## Search among crystals of space group P-3m1 for a given isotopically pure lattice thermal conductivity at 300 K

We search 8 crystals of space group P-3m1 for an isotopically pure lattice thermal conductivity at 300 K of 6.42 W/(m K), within 0.20 W/(m K). One candidate is calculated at a time, with PET-OMAD-S in UPET.

The following table gives the known transverse speed of sound of the candidates. All values are from earlier calculations.

```
candidate,transverse speed of sound (km/s)
Sc2GaN3,4.44
Sc2InN3,4.42
BaMg2As2,2.78
Sr2CaTe3,2.15
Sr2CaO3,3.60
CaZn2As2,2.60
CaMg2Sb2,2.58
CaMg2As2,3.23
```

The choice follows a trend seen in earlier results for crystals of space group P-3m1. When the transverse speed of sound is higher, the isotopically pure lattice thermal conductivity at 300 K is mostly higher too.

1. The search begins with BaMg2As2, which gives 4.72 W/(m K).
2. The result is below the target. Next is CaMg2As2, whose transverse speed of sound is higher, at 3.23 km/s. It gives 5.33 W/(m K).
3. Below the target, so we move to a higher transverse speed of sound. Sr2CaO3 has 3.60 km/s and gives 5.71 W/(m K).
4. The last two results give a linear estimate: a transverse speed of sound of about 4.29 km/s. Of the candidates left, Sc2InN3 is closest, at 4.42 km/s. It gives 10.98 W/(m K).

The search ends without a match. Based on the results so far and the search rule, the wanted crystal should have a transverse speed of sound between 3.60 km/s and 4.42 km/s. No untried candidate has a transverse speed of sound in that range. The closest result was for Sr2CaO3, with 5.71 W/(m K).